## Zn2TeS (P-4m2): finding the right biaxial strain in the (001) plane for a target phonon-limited electron mobility at 300 K in the strained plane

Goal for Zn2TeS (P-4m2): find the biaxial strain in the (001) plane at which its phonon-limited electron mobility at 300 K in the strained plane reaches 497.45 cm²/(V s), within 0.90 cm²/(V s). We calculate this with PBEsol in Quantum ESPRESSO 7.5. For the mobility, the bands were fitted to HSE06 in VASP, and the electron–phonon couplings come from a GGA in Quantum ESPRESSO. The available settings are limited to -1.5, 0, +1.5 and +3 %, and the answer must be sought among these.

At +3 % the first run comes out at 490.79 cm²/(V s). Since the first run already used an extreme setting and its value was too low, the search can only move one way. 0 % is next and gives 503.80 cm²/(V s).

The linear estimate says about +1.5 %. We ran the nearest available setting, +1.5 %, and got 497.00 cm²/(V s). That is within the tolerance, so the search stops here after three runs.